To find which of 8 crystals of space group P2_1/m has a band gap of 0.8 eV within 0.1 eV, candidates are calculated one at a time with r2SCAN in GPAW.

The candidates and their known mean atomic mass are as follows:

<table>
<tr><th>candidate</th><th>mean atomic mass (u)</th></tr>
<tr><td>Si5Sn</td><td>43</td></tr>
<tr><td>Nb4CN</td><td>66</td></tr>
<tr><td>HfTa2C3</td><td>96</td></tr>
<tr><td>Ag3PbP7</td><td>68</td></tr>
<tr><td>Hf3CN2</td><td>96</td></tr>
<tr><td>Ge3Sn</td><td>84</td></tr>
<tr><td>HfTiSe4</td><td>90</td></tr>
<tr><td>YScO3</td><td>36</td></tr>
</table>

Earlier results for crystals of space group P2_1/m show that those with a higher mean atomic mass mostly have a smaller band gap. This guides the choice of the next candidate.

The first candidate is Ge3Sn, with a band gap of 0.0 eV.

To bring the value up, a crystal with a lower mean atomic mass is chosen: Ag3PbP7, at 68 u. It gives 0.8 eV.

Since the value is within the tolerance, this crystal is the answer, and no further crystals need to be checked.